# Screening crystals of space group P2/m that contain nitrogen for a target effective hole mass

To find which of 13 crystals of space group P2/m that contain nitrogen came to an effective hole mass of 0.41 mₑ, within 0.01 mₑ, candidates were calculated singly in VASP with r2SCAN. The calculations used structures previously relaxed with PBEsol. Earlier calculations had given the minimum direct gap for each candidate, listed in the table below.

\begin{tabular}{lr}
\hline
candidate & minimum direct gap (eV) \\
\hline
Sc2InBN4 & 1.61 \\
ScAlN2 & 1.07 \\
ScInN2 & 1.84 \\
Y2ScInN4 & 1.20 \\
YSc2AlN4 & 0.67 \\
YAl2GaN4 & 1.91 \\
Li4LaNbN4 & 1.16 \\
YAl2InN4 & 2.07 \\
Sc5InN6 & 0.90 \\
Li4ScNbN4 & 1.22 \\
Li4YNbN4 & 1.24 \\
ScGaN2 & 1.56 \\
Y5InN6 & 1.06 \\
\hline
\end{tabular}

In earlier results for crystals of space group P2/m that contain nitrogen, those with a larger minimum direct gap tended to have a larger effective hole mass. Candidates were chosen with this in mind.

1. For the first candidate, ScInN2, the result was 0.50 mₑ.
2. The value lay above the target, so Li4ScNbN4, with a smaller minimum direct gap (1.22 eV), followed. It gave 0.48 mₑ.
3. To bring the value down, Sc5InN6 was calculated next, its minimum direct gap being 0.90 eV and thus smaller. The result was 0.47 mₑ.
4. Too high. The search moved to a smaller minimum direct gap and chose YSc2AlN4, at 0.67 eV, which gave 0.36 mₑ.

After four runs, the search ended without a match. The results so far and the rule that guided the search placed the minimum direct gap of the wanted crystal between 0.67 eV and 0.90 eV, but none of the untried candidates fell in that range. The closest result was that of YSc2AlN4, at 0.36 mₑ.